Among 13 crystals of space group R-3m, which one has a mean nearest-neighbour distance of 2.125 Å, to within 0.030 Å? Each candidate is calculated in turn with PET-OMat-S, using UPET 0.3.1.

The following table gives the known mean atomic mass for each candidate.

```
candidate    mean atomic mass (u)
NaLuS2                       65.5
Zr3NbC4                      51.8
PtIr                        193.7
TiVC2                        30.7
AuSbO2                       87.7
MnAl2Pt4Ir                  135.2
Ga6AgAu                      90.4
Li2ScTaRh4                   81.4
Nb3CrN4                      48.3
TaAl4Co                      58.0
GeSb2Te2Se2                 104.2
Ni3Cu3Sn2                    75.5
CrFeCu4Ge2                   63.4
```

Previous work on crystals of space group R-3m shows that a higher mean atomic mass mostly comes with a larger mean nearest-neighbour distance, which gives us a sensible order in which to try the candidates. The search begins with NaLuS2, for which the result is 2.751 Å. Too high. A lower mean atomic mass should help, so TiVC2 is next, with a mean atomic mass of 30.7 u. It gives 2.109 Å. As this falls within the tolerance, the search ends with this crystal, after two runs in total.